### The lattice parameter a of ZrHfO4 (Pc) and the pressure that delivers it

The aim here is to find the pressure at which ZrHfO4 (Pc) has a lattice parameter a of 5.07 Å, give or take 0.01 Å, using calculations with PET-OMAD-S in UPET. The choice is limited, as the calculations can be carried out only at 0, 1.5, 3 and 4.5 GPa.

We begin at 0 GPa, which yields 5.11 Å. So far the value is too high. Since pressure usually shortens the lattice parameters, the next setting to try is 3 GPa, which gives 5.05 Å. On a straight line through the last two points, the target falls at about 2.0 GPa. The closest setting we can use is 1.5 GPa, and it yields 5.07 Å. That is within the tolerance, so the search stops here.